We run GPAW with PBE+D3(BJ) on Hf3Ta2Se4S6 (P3m1) and change the biaxial strain in the (0001) plane until the volume per atom lands on 21.3 Å³, within 0.1 Å³. The settings we can actually compute are -1.2, 0, +1.2 and +2.4 %, and that is the full list.

Our first try is at +1.2 %, and it comes out at 21.7 Å³. Right now we are too high. Here the physics helps: stretching a crystal usually gives it more volume. That points us to -1.2 %, which gives 20.9 Å³.

The linear estimate from the last two runs puts the target at about 0.0 %. So we go to 0 %, the nearest setting we have, which gives 21.3 Å³. Close enough: the result sits within the tolerance, so the search ends here.